To find the pressure at which AlN (wurtzite) has a longitudinal speed of sound of 10.726 km/s (within 0.009 km/s), I ran a series of PBEsol calculations with Quantum ESPRESSO. Only 0, 1.5, 3, 4.5 and 6 GPa are available as settings for the runs.

A first calculation at 0 GPa comes out at 10.543 km/s. The first run used the setting at the very end of the range, and its result was too low, so the search continued with the settings on the only side left, beginning with 1.5 GPa. It gave 10.591 km/s. A linear estimate from the last two results points to roughly 5.7 GPa. Running at 6 GPa, the nearest setting to that, gives 10.725 km/s. The result is within the tolerance, which ends the search after three runs.